### Volume per atom of AlFe2B2 (Cmmm) as a function of biaxial strain in the (100) plane

The aim is the biaxial strain in the (100) plane at which AlFe2B2 (Cmmm) has a volume per atom of 9.16 Å³, within 0.01 Å³. Runs with SevenNet-l3i5 in SevenNet are used to find it. Runs are available only at -1, -0.5, 0, +0.5 and +1 %.

The first run, at 0 %, gives 9.25 Å³. So far the value was too high. The next setting, -1 %, lies on the side indicated by the fact that stretching a crystal usually gives it more volume. Its result was 9.17 Å³. The value is close enough to the target, so no further run is needed. The search took two runs.